A search over sheets that contain antimony for a target interlayer binding energy

Among 14 sheets that contain antimony, which one has an interlayer binding energy close to 0.379 J/m²? We accept anything within 0.008 J/m². Each run is a PBE+D3(BJ) calculation in GPAW. The table below lists the layer spacing for each candidate. These values come from earlier calculations.

```
candidate,form,layer spacing (Å)
Sb2Te2Se,"parallel, Se over Sb",10.15
ScSbTe2Se,"parallel, Te over Te",10.63
BiSbSe3,"turned 180°, Se over Se",10.50
InSbTeSe2,"parallel, Te over a deeper Se",9.51
BiSbTeSe2,"turned 180°, Se over Se",10.79
BiSbTe3,"parallel, Te over Te",11.23
SnSb2Te2Se2,"parallel, Te over Sn",13.64
ScSbTeSe2,"parallel, Te over Se",10.39
GaSbSe2S,"turned 180°, Se over Sb",9.20
SbAsTeSe2,"turned 180°, Se over Te",9.57
BiSbTe2Se,"parallel, Te over Te",10.93
ScGeSbSe4,"turned 180°, Se over Sb",12.84
NbSbC2,"parallel, Sb over Nb",6.19
BiSbTe2S,"turned 180°, Te over S",9.88
```

Earlier results for sheets that contain antimony show a trend. Those with a larger layer spacing mostly have a lower interlayer binding energy. We use this to guide the choice.

We calculate BiSbTe2Se first and get 0.243 J/m². Too low. We move to SbAsTeSe2, whose layer spacing is smaller at 9.57 Å. That gives 0.413 J/m². Fit a line through the two latest results. It suggests a layer spacing of roughly 9.84 Å. Among the rest, BiSbTe2S is closest with 9.88 Å. That gives 0.409 J/m². Too high. We move to Sb2Te2Se, whose layer spacing is larger at 10.15 Å. That gives 0.378 J/m². Sb2Te2Se meets the target. It gives 0.378 J/m². The search took four runs.